The aim is to find which of 9 crystals that contain tin has a transverse speed of sound of 3.4 km/s, within 0.1 km/s. The transverse speed of sound is calculated with MACE-MPA-0 in MACE, one candidate at a time. For all candidates, the mean atomic mass is known in advance, as shown below.

| candidate | structure | mean atomic mass (u) |
|---|---|---|
| SiGe2SnO8 | Pm | 35.0 |
| SrSnPb2 | P4/mmm | 155.2 |
| Ge7Sn | P-43m | 78.4 |
| YSn3 | Cu3Au type | 111.3 |
| Si2GeSnO8 | Cmmm | 31.3 |
| Si6SnC | P-42m | 37.4 |
| Sn4Te2SeS5 | Cm | 80.8 |
| SnPbBiSbCl2O4 | Amm2 | 79.2 |
| SiSn3O8 | R-3 | 42.7 |

Among crystals that contain tin, a higher mean atomic mass has mostly gone together with a lower transverse speed of sound in earlier results, and the search uses this as a guide.

Starting with YSn3, we obtain 1.6 km/s. The value is below the target. The next candidate therefore has a lower mean atomic mass: SiSn3O8, at 42.7 u, gives 4.1 km/s. The value is above the target. The next candidate therefore has a higher mean atomic mass: Ge7Sn, at 78.4 u, gives 2.5 km/s. The search for a crystal with a target of 3.4 km/s stops here without a result. Judging from the computed values and the guiding rule, such a crystal would need a mean atomic mass between 42.7 u and 78.4 u, and no candidate left to try lies in that interval. The nearest value came from SiSn3O8, which reached 4.1 km/s.